The task is to find the share of Y replaced by Bi at which YCuO2 (R-3m) has a volume per atom of 15.283 Å³, to within 0.090 Å³. The calculations use HSE06 in VASP. Only the following settings are available for runs: 0, 33.3, 66.7 and 100 %.

We begin at 33.3 % and obtain 15.873 Å³. The first value lies above the target. To learn which way to move, we add a run at 0 %, giving 15.322 Å³. Since this is within the tolerance, the search is finished after two runs.